## The density of crystals of space group Cc: a targeted search

Which of 8 crystals of space group Cc has a density of 2.9 g/cm³, within 0.1 g/cm³? The candidates are calculated one by one with PBEsol in VASP.

Prior to the search, the mean atomic mass of each candidate is known. These values are given below.

| candidate | mean atomic mass (u) |
|---|---|
| GaIn2Sb3 | 111 |
| BaPI | 98 |
| Be3Te2S | 52 |
| LiAsSe2 | 60 |
| AlAgTeS | 74 |
| TaNb3P4 | 73 |
| Cd4GeS6 | 65 |
| Al2S3 | 30 |

In earlier results for crystals of space group Cc, the mean atomic mass and the density mostly rise together: a higher mean atomic mass goes with a higher density. This is used to select candidates. The search begins with BaPI, which gives 4.7 g/cm³. This is too high, so a crystal with a lower mean atomic mass is taken next: Cd4GeS6, whose mean atomic mass is 65 u. It gives 4.7 g/cm³. Since the value is too high, a candidate with a lower mean atomic mass follows, namely Al2S3 with 30 u. The calculation gives 2.3 g/cm³. With the value too low, Be3Te2S is chosen next for its higher mean atomic mass of 52 u. Its result is 4.5 g/cm³. After four runs, no crystal satisfying the criterion has been found. The results obtained and the rule that directed the search indicate a mean atomic mass in the range from 30 u to 52 u for the wanted crystal. No candidate that has not yet been tried lies in this range. The nearest value recorded is 2.3 g/cm³, for Al2S3.